**Finding a crystal with a wanted ionisation energy among films with (100) faces**

The task is to find which of 12 films with (100) faces comes to an ionisation energy of 5.212 eV, allowing 0.080 eV. The candidates are calculated with PBE in VASP 6.6.1, one at a time.

Earlier calculations give the band gap for every candidate, as shown in the following table.

| candidate | crystal structure | film | band gap (eV) |
|---|---|---|---|
| Ga4In2AsP4N(100) | – | 8 Å, N at the surface | 0.96 |
| Al2GaSb2As(100) | Imm2 | 10.7 Å | 0.70 |
| K4I2O(100) | I4/mmm | 8.0 Å | 0.94 |
| Ge3Sn2(100) | C2/m | 6.2 Å, H-capped | 1.08 |
| ZnSnO3(100) | C2/m | 10.4 Å | 1.59 |
| In3SbAsP(100) | Imm2 | 11.1 Å | 0.42 |
| HfTiO4(100) | P2_1 | 14.8 Å | 2.35 |
| Ga3In2P5(100) | Imm2 | 8.0 Å | 1.43 |
| AlGa4P5(100) | Imm2 | 3.9 Å | 2.00 |
| Al4InSb5(100) | Imm2 | 8.9 Å | 0.83 |
| LiAgF2(100) | Pmn2_1 | 9.4 Å | 1.19 |
| ZnSiO3(100) | C2/m | 19.9 Å | 1.42 |

Previous results for films with (100) faces indicate that the ionisation energy is mostly higher where the band gap is larger. This relation guided the search.

The first calculation is for ZnSnO3(100) and gives 6.744 eV.

The value is too high. The next choice is therefore Al4InSb5(100), which has a smaller band gap of 0.83 eV, and its result is 4.819 eV.

A straight line through the two latest results points to a band gap near 0.99 eV. The remaining candidate closest to this is Ga4In2AsP4N(100) (0.96 eV). The calculation yields 5.180 eV.

This matches the target of 5.212 eV within the tolerance, so the search among the crystals ends here.